This search covers 15 crystals of space group P4/mmm, and the aim is a mean nearest-neighbour distance of 2.78 Å within 0.03 Å. Candidates are calculated one by one with r2SCAN in VASP 6.6.1.

Known in advance, the mean atomic mass of the candidates is shown below.

```
candidate,mean atomic mass (u)
Al2Ru,51.7
Al2PN,24.7
MnNi,56.8
AlSb,74.4
TiTaC2,63.2
ScTaSn2O6,55.9
Ba2HfNbO6,64.2
Cs2InAuI6,133.9
RbCu4Te3,90.3
BaSr2Ge3O9,45.0
HgSnSe2,119.3
LaScAl2O6,33.4
GaCu,66.6
NiTc,77.8
LuPb2SbO6,80.7
```

In earlier results for crystals of space group P4/mmm, the mean nearest-neighbour distance is mostly larger where the mean atomic mass is higher. This is used to choose the next candidate. For BaSr2Ge3O9, the first candidate, the mean nearest-neighbour distance comes out as 2.07 Å. The value lies below the target, so the search turns to a higher mean atomic mass and takes HgSnSe2, at 119.3 u. This gives 2.93 Å. With the result too high, RbCu4Te3 is chosen for its lower mean atomic mass of 90.3 u. It yields 2.74 Å. No remaining candidate has a mean atomic mass between 90.3 u and 119.3 u, which is where the results so far and the guiding rule put the wanted crystal. The search therefore ends without finding it. The nearest value was 2.74 Å, obtained for RbCu4Te3.